For HfO2 (P2_1/c), the biaxial strain in the (100) plane was sought at which the volume per atom equals 11.364 Å³ to within 0.010 Å³, using SIESTA with PBEsol. Calculations are available only at -1.5, -1, -0.5 and 0 %.

The first setting tested was -0.5 %, giving 11.289 Å³. As the result is too low and stretching a crystal usually gives it more volume, the search was moved accordingly. With 0 %, 11.365 Å³ was obtained. The target of 11.364 Å³ is thereby met within the tolerance, and the search was stopped.